Which of 12 crystals of space group Pm has a mean nearest-neighbour distance of 2.383 Å, within 0.030 Å? We calculate the mean nearest-neighbour distance with PBEsol in the unnamed code, one candidate at a time. For every candidate, the mean atomic mass is already known. It is given in the following table.

```
candidate	mean atomic mass (u)
Li2SeC2SN2	22
Mg2ZnCuO4	30
Si3Ge2SnN8	33
YScAlGaN4	36
ZrSi7C8	24
Zn3CdTe4	102
Ti2NiIrSi4	57
Pt3RuSiGe3	117
Al2AgAu	90
Si2Ge3SnN8	36
Bi4Te3Se3	146
Ni8Si3Ge	52
```

In earlier results for crystals of space group Pm, the mean atomic mass and the mean nearest-neighbour distance mostly rise together, so a higher mean atomic mass points to a larger mean nearest-neighbour distance. This guides the choice. For ZrSi7C8, the first candidate, the calculated mean nearest-neighbour distance is 1.895 Å. The value lies below the target. We therefore choose a crystal with a higher mean atomic mass, namely Ti2NiIrSi4 (57 u), which gives 2.389 Å. The search ends here, as this crystal matches what we were looking for.